Sought: one of 11 films with (001) faces that contain oxygen with an ionisation energy of 3.6 eV, within 0.1 eV. Candidates are calculated one at a time with PBE in GPAW. The mean nearest-neighbour distance of each candidate, known from earlier calculations, is listed below.

| candidate | crystal structure | film | mean nearest-neighbour distance (Å) |
|---|---|---|---|
| SrO(001) | rock salt | 10.4 Å | 2.518 |
| ZnO(001) | rock salt | 6.5 Å | 2.145 |
| BiVO4(001) | I4_1/a | 8.8 Å | 1.841 |
| MgO(001) | rock salt | 17.0 Å | 2.122 |
| ZrTiO4(001) | P2_12_12 | 11.4 Å | 1.947 |
| SiGeO4(001) | P2_1 | 21.4 Å | 1.673 |
| ZrGeO4(001) | I4_1/a | 5.3 Å | 1.857 |
| NbNO(001) | P2_1/c | 5.1 Å | 1.891 |
| NaVO3(001) | C2/c | 8.4 Å | 1.823 |
| ZnWO4(001) | P2/c | 7.5 Å | 1.836 |
| ZrO2(001) | I4_1/amd | 10.8 Å | 2.078 |

Within films with (001) faces that contain oxygen, earlier results show mean nearest-neighbour distance and ionisation energy mostly moving in opposite directions, a larger mean nearest-neighbour distance with a lower ionisation energy. This guides the search.

The first candidate is ZnWO4(001), with an ionisation energy of 7.5 eV. The value lies above the target, so SrO(001) is chosen for its larger mean nearest-neighbour distance, 2.518 Å. It yields 3.6 eV. The result is within the tolerance. This crystal is the one sought, found after two runs.